## Searching films that contain thallium for a target work function

Using the unnamed code with PBEsol, we calculate the work function of 10 films that contain thallium one at a time, until one reaches 4.946 eV within 0.040 eV. From earlier calculations, the mean nearest-neighbour distance of every candidate is already known:

| candidate | crystal structure | film | mean nearest-neighbour distance (Å) |
|---|---|---|---|
| Ba3Tl2Mo15Te15(0001) | – | 11 Å, Tl at the surface | 2.787 |
| VTl2CS(11-20) | P-6m2 | 5.2 Å | 2.325 |
| InTlBi2(100) | Pmma | 9.7 Å | 3.224 |
| TlCu2Se2(100) | I4/mmm | 5.7 Å | 2.470 |
| Hf2TlCd(110) | – | 9 Å, Tl at the surface | 3.015 |
| Ti4GaTl(10-10) | – | 8 Å, Tl at the surface | 2.568 |
| Tl2Au(101) | I4/mcm | 6.7 Å | 2.837 |
| TlNi2SO(101) | – | 7 Å, O at the surface | 2.122 |
| TlNi2S2(101) | I4/mmm | 10.7 Å | 2.318 |
| ThTl3(111) | Cu3Au type | 8.2 Å | 3.248 |

Guiding the search is a trend seen earlier in films that contain thallium, whose members with a larger mean nearest-neighbour distance mostly show a smaller work function.

A first run on ThTl3(111) yields 3.841 eV. Too low. Moving to a smaller mean nearest-neighbour distance, we try TlCu2Se2(100) (2.470 Å) and get 5.151 eV. A linear estimate based on the last two results gives a mean nearest-neighbour distance of about 2.592 Å. Of the remaining crystals, Ti4GaTl(10-10) is closest at 2.568 Å, and its result is 4.141 eV. After three runs, no untried candidate has a mean nearest-neighbour distance between 2.470 Å and 2.568 Å, which is the range where the results and the search rule place the wanted crystal. Closest was TlCu2Se2(100), with 5.151 eV.